This search concerns GeO2 (Pbcn) and its volume per atom. The target is 10.4 Å³, with a tolerance of 0.1 Å³. The setting to vary is the share of Ge replaced by Ti, and the runs use rigid-ion Morse in LAMMPS 22 Jul 2025. The available settings are limited to 0, 25, 50, 75 and 100 %.

We begin with a run at 50 %. This gives 9.9 Å³. The result is below the target. A single run gives no direction. So a second run follows at 75 %, and it gives 10.1 Å³. The last step helped but did not go far enough. The next run, at 100 %, goes further. It gives 10.4 Å³. That meets the target of 10.4 Å³. No further runs are needed.